This search goes through 14 crystals that contain molybdenum one at a time, calculating the formation energy with MACE-MPA-0 in MACE 0.3.16, until one reaches -0.78 eV/atom within 0.06 eV/atom.

The table gives the mean nearest-neighbour distance of each candidate, taken from earlier calculations.

| candidate | mean nearest-neighbour distance (Å) |
|---|---|
| Co2Mo (cubic Laves) | 2.47 |
| TaW5Mo2 (Pm) | 2.73 |
| Mo3Ge (P6_3/mmc) | 2.72 |
| TaMo7 (C2/m) | 2.74 |
| Ag6Mo (Fm-3m) | 2.90 |
| TiMoCS (P-6m2) | 2.24 |
| Hf4MoN5 (R-3m) | 2.24 |
| TiCu2Mo (Pmn2_1) | 2.60 |
| Mo10Si3Ge3 (Fmm2) | 2.53 |
| TiAlMoC (P6_3mc) | 2.26 |
| Ti4CrMoN6 (C2/m) | 2.08 |
| CrMoP2 (P-3m1) | 2.37 |
| WMo3 (P2/m) | 2.73 |
| Cu2Mo (P6/mmm) | 2.47 |

Going by earlier results for crystals that contain molybdenum, candidates with a larger mean nearest-neighbour distance should mostly have a higher formation energy, so the choice is made on that basis.

1. For WMo3, the first candidate, the formation energy is 0.00 eV/atom.
2. Above the target, hence a smaller mean nearest-neighbour distance: CrMoP2, with 2.37 Å, gives -0.57 eV/atom.
3. Too high. A smaller mean nearest-neighbour distance should help, so TiAlMoC (2.26 Å) comes next, giving -0.52 eV/atom.
4. For TiAlMoC the value went the wrong way despite the rule of thumb, which shows that the mean nearest-neighbour distance does not decide everything. We carried on. As the result was above the target, the next candidate needed a smaller mean nearest-neighbour distance. Ti4CrMoN6, with 2.08 Å, gave -1.30 eV/atom.
5. Below the target, hence a larger mean nearest-neighbour distance: TiMoCS, with 2.24 Å, gives -0.79 eV/atom.

This meets the target of -0.78 eV/atom, so it is the crystal in question.